**Finding the strain along [010] under uniaxial stress for a target band gap in Ba2TaBiO6 (C2/m)**

At which strain along [010] under uniaxial stress does the band gap of Ba2TaBiO6 (C2/m) reach 2.37 eV, within 0.01 eV? We answer this with LDA calculations in SIESTA. Structures come from an earlier relaxation with HSE06. Runs are only possible at the settings -4.5, -3, -1.5 and 0 %.

At 0 %, the calculation gives 2.45 eV. -3 % is tried next and gives 2.27 eV. It was the only direction left, because the first run used an extreme setting and its value was too high.

A straight line through the last two runs reaches the target at about -1.3 %. The nearest available setting is -1.5 %, which gives 2.37 eV. With this result inside the tolerance, the search is complete.